Among 13 crystals of space group Imm2, we look for one with a minimum direct gap of 0.47 eV, within 0.03 eV, calculating the minimum direct gap with PBEsol in VASP 6.6.1 for one candidate at a time.

We start from the mean nearest-neighbour distance values of the candidates, which earlier calculations have already provided.

```
candidate,mean nearest-neighbour distance (Å)
Mg2Hg3Te5,2.798
Be2HgSeS2,2.191
Mg2Hg3Se5,2.599
Cd2HgS3,2.530
Mg2Hg3O5,2.050
Al2Ga2InSb5,2.678
Al3BiAs2,2.504
Al2SeS2,2.306
In3AsP2,2.559
AlGa2Sb3,2.650
BaSrPdO3,2.204
Al3BiAsP,2.483
Mg2Hg3S5,2.476
```

Among crystals of space group Imm2, a larger mean nearest-neighbour distance has mostly gone together with a smaller minimum direct gap in earlier results. This trend guides which candidate we try next.

We begin with Be2HgSeS2, whose minimum direct gap comes out at 1.15 eV. The result exceeds the target, which points to a larger mean nearest-neighbour distance. We therefore take Al2Ga2InSb5 (2.678 Å) and obtain 0.29 eV. A linear estimate from the two latest results points to a mean nearest-neighbour distance around 2.576 Å, and In3AsP2 (2.559 Å) is the nearest candidate still left. It gives 0.21 eV. Contrary to the rule of thumb, In3AsP2 takes us further from the target. The mean nearest-neighbour distance evidently does not decide everything, and the search goes on. Being below the target, this calls for a candidate with a smaller mean nearest-neighbour distance. Mg2Hg3S5, at 2.476 Å, gives 0.69 eV. The last two results, joined by a straight line, suggest a mean nearest-neighbour distance of about 2.514 Å. Among the remaining crystals, Al3BiAs2 with 2.504 Å is closest. Its result is 0.60 eV. The value lies above the target, so we move to Cd2HgS3, whose larger mean nearest-neighbour distance of 2.530 Å should help. It gives 0.45 eV. The search ends with Cd2HgS3, which gives 0.45 eV and so meets the target after six runs.